## Selecting from molybdenum-doped crystals by maximum gap near the Fermi level

Question: which of 10 molybdenum-doped crystals has a maximum gap near the Fermi level of 2.47 eV, within 0.05 eV? The maximum gap near the Fermi level is calculated one candidate at a time with PBEsol in VASP 6.6.1. Known distances to the site's neighbours of the candidates, from earlier calculations:

\begin{tabular}{lrrr}
\hline
candidate & crystal structure & defect & mean distance to neighbours (Å) \\
\hline
TaCu2AgSe4 & P-42m & Mo-doped, cell of 32 atoms & 2.424 \\
LiTa2AgO6 & R3 & Mo-doped, cell of 40 atoms & 1.952 \\
CsReO4 & I4\_1/amd & Mo-doped, cell of 24 atoms & 1.773 \\
LuScTa2O8 & P2 & Mo-doped, cell of 24 atoms & 1.982 \\
ZnS & P6\_3mc & Mo-doped, cell of 36 atoms & 2.319 \\
WTe2 & – & Mo-doped, sheet, cell of 36 atoms & 2.708 \\
Li2TaSbO6 & R3 & Mo-doped, cell of 40 atoms & 1.958 \\
CdAs2O6 & P-31m & Mo-doped, cell of 27 atoms & 1.949 \\
LuYTa2O8 & C2 & Mo-doped, cell of 24 atoms & 1.880 \\
CaZrTa2O8 & C2 & Mo-doped, cell of 24 atoms & 1.877 \\
\hline
\end{tabular}

Earlier results for molybdenum-doped crystals show that those with a larger distance to the site's neighbours mostly have a smaller maximum gap near the Fermi level. This guides the choice of the next candidate.

First candidate: Mo-doped WTe2, maximum gap near the Fermi level 1.18 eV. To bring the value up, Mo-doped ZnS is chosen for its smaller distance to the site's neighbours (2.319 Å). Result: 1.53 eV. Below target. Next is Mo-doped LuScTa2O8, with a smaller distance to the site's neighbours of 1.982 Å: 2.44 eV. That is within the tolerance around the target of 2.47 eV, so this crystal is the answer. The search took three runs.